# Crystals that contain thorium screened for a target shear modulus

Target: shear modulus of 15.82 GPa, within 3.00 GPa, among 15 crystals that contain thorium. Method MACE-MPA-0, program MACE 0.3.16, one candidate per run.

Earlier calculations give the mean nearest-neighbour distance of all candidates. They are collected in the following table.

| candidate | structure | mean nearest-neighbour distance (Å) |
|---|---|---|
| Th3HfPd12 | P-3m1 | 2.8845 |
| Th2ZrO6 | P-3m1 | 2.3110 |
| ThPd3 | P6_3/mmc | 2.8975 |
| Th2Zn17 | R-3m | 2.6551 |
| Th2AsIO2 | P4mm | 2.6284 |
| ThAl2 | P6/mmm | 2.7936 |
| Th2InH4 | I4/mcm | 2.2607 |
| ThAu | Cmcm | 3.0669 |
| ThS | rock salt | 2.8619 |
| ThPt3 | P6_3/mmc | 2.8773 |
| Th2CoN3 | Immm | 2.1573 |
| Th2Au3Pt | P-6m2 | 2.9155 |
| Th2AlAu3 | P-6m2 | 2.9096 |
| ThPt | Cmcm | 2.9862 |
| ThAl2Pt | Cmcm | 2.8054 |

Earlier results for crystals that contain thorium show that those with a larger mean nearest-neighbour distance mostly have a lower shear modulus. This trend, which holds for crystals that contain thorium, was used to guide the choice. The search begins with ThPt3, which gives 55.27 GPa. Above target, hence a candidate with a larger mean nearest-neighbour distance: ThAu (mean nearest-neighbour distance 3.0669 Å) gives 15.22 GPa. With this result the search ends, since this crystal is the one being looked for.